### Finding a target shear modulus among crystals that contain sulfur

The question is which of 17 crystals that contain sulfur has a shear modulus of 39 GPa, within 1 GPa. The shear modulus is calculated for one candidate at a time with SevenNet-0 in SevenNet.

From earlier calculations, the following values of formation energy are available for the candidates:

```
candidate            formation energy (eV/atom)
Mg3Cd3SeS5 (Pmm2)                         -0.92
Ba3SiS (Pm-3m)                            -0.71
ZnAg2PbS4 (I-42m)                         -0.26
YAgSO (R3m)                               -1.72
MgZn4Hg3S8 (Pm)                           -0.60
Ta2SO4 (C2/m)                             -2.33
CdHgTeS (R3m)                             -0.34
Ti3Pb2S2 (R-3m)                           -0.67
Th4SeS3O4 (I4mm)                          -3.03
Pb2SeS (R-3m)                             -0.56
Zn5Te2S3 (C2)                             -0.63
YPbPS (P4/mmm)                            -1.05
Y2S3 (P-3m1)                              -2.00
Cd5TeSe2S2 (I-4m2)                        -0.59
ZnCd2TeSeS (Pmn2_1)                       -0.58
AlInS3 (R3c)                              -0.74
MgCu2SiSe2S2 (Fmm2)                       -0.62
```

Previous calculations on crystals that contain sulfur mostly show a lower shear modulus for those with a higher formation energy. The search was guided accordingly.

1. The search is started with Mg3Cd3SeS5. Its shear modulus is found to be 28 GPa.
2. Since the value is too low, a lower formation energy is looked for. YAgSO (-1.72 eV/atom) is chosen and gives 18 GPa.
3. The rule of thumb is not followed by YAgSO, whose result lies further from the target. Other factors than the formation energy must play a part, and the search is continued. With the result below the target, Th4SeS3O4 is calculated next, as its formation energy of -3.03 eV/atom is lower. This yields 51 GPa.
4. The linear estimate from the last two results is a formation energy of about -2.55 eV/atom. The remaining candidate nearest to that is Ta2SO4, at -2.33 eV/atom, and it gave 39 GPa.

This crystal matches the target of 39 GPa within the tolerance and is taken as the result of the search.